### Setting the mean nearest-neighbour distance of SiO2 (P6_222) by varying the biaxial strain in the (10-10) plane

The question is which biaxial strain in the (10-10) plane gives SiO2 (P6_222) a mean nearest-neighbour distance of 1.6180 Å, with a tolerance of 0.0006 Å. MACE-MPA-0 calculations in MACE settle it. The available settings are -1, 0, +1 and +2 %. No other setting can be run.

The first run, at 0 %, gives 1.6222 Å. It is known that stretching a crystal usually moves its atoms apart. Because the current value is too high, the next run used −1 % and obtained 1.6180 Å. Since the result is within the tolerance, the search ends.